# Search over the pressure for a target density of La2TiFeS6 (Fm-3m)

At which pressure does the density of La2TiFeS6 (Fm-3m) come to 5.32 g/cm³, within 0.01 g/cm³? This is determined with PET-OMAD-S in UPET 0.3.1. No settings other than 0, 1.5, 3, 4.5 and 6 GPa were considered in the runs.

The first calculation, at 0 GPa, results in 5.03 g/cm³. So far the value is too low. 1.5 GPa is tried next, since pressure raises the density. It gives 5.10 g/cm³. From the last two runs, a straight line suggests about 6.2 GPa. The closest setting available is 6 GPa, which yields 5.34 g/cm³. Since the target is bracketed by the runs at 1.5 GPa and 6 GPa, the next run is made at 4.5 GPa, between the two. It yields 5.27 g/cm³. Neither 4.5 GPa nor 6 GPa, adjacent among the available settings, gives a result within the tolerance, although the target of 5.32 g/cm³ lies between them. The closest result, 5.34 g/cm³, is obtained for 6 GPa. The target would be reached at about 5.6 GPa on a linear estimate.